The question was which of 8 crystals that contain fluorine had an effective hole mass of 2.91 mₑ, within 0.08 mₑ. The effective hole mass was calculated for one candidate at a time with PBEsol+D3 in SIESTA. Values of the band gap for all candidates came from earlier calculations and are shown below.

\begin{tabular}{lr}
\hline
candidate & band gap (eV) \\
\hline
BaBrF (P4/nmm) & 5.042 \\
MgF2 (rutile) & 6.711 \\
KPbF3 (cubic perovskite) & 2.684 \\
Mg3PbF8 (Pm-3m) & 4.064 \\
Ca4H7F (P-43m) & 0.793 \\
BaSnF4 (P4/nmm) & 3.331 \\
K2HF (P4/mmm) & 3.924 \\
Ca4H3F5 (P-43m) & 4.753 \\
\hline
\end{tabular}

Earlier results for crystals that contain fluorine showed that those with a larger band gap mostly had a larger effective hole mass, and this guided the choice of candidates.

1. For the first candidate, Mg3PbF8, the calculation gave an effective hole mass of 1.94 mₑ.
2. Since the result was too low, the next candidate was chosen with a larger band gap. This was BaBrF (5.042 eV), which gave 1.04 mₑ.
3. For BaBrF the result went the wrong way, which showed that the band gap alone did not determine the outcome. The search was nevertheless continued. As the result lay below the target, MgF2 was taken next for its larger band gap of 6.711 eV, and it gave 2.92 mₑ.

This crystal therefore matched the target of 2.91 mₑ, and the search was complete after three runs.